This search uses PBE in GPAW to find out at which strain along [001] under uniaxial stress the minimum direct gap of ZrHfSiGeO8 (I-4) comes to 4.254 eV, within 0.004 eV. The available settings are limited to -2.4, -1.6, -0.8 and 0 %.

The first run, at 0 %, gives 4.315 eV. Run one used an extreme setting, and its value was too high. That leaves settings on one side only, and -1.6 % comes next, giving 4.253 eV. That falls within tolerance, which finishes the search in two runs.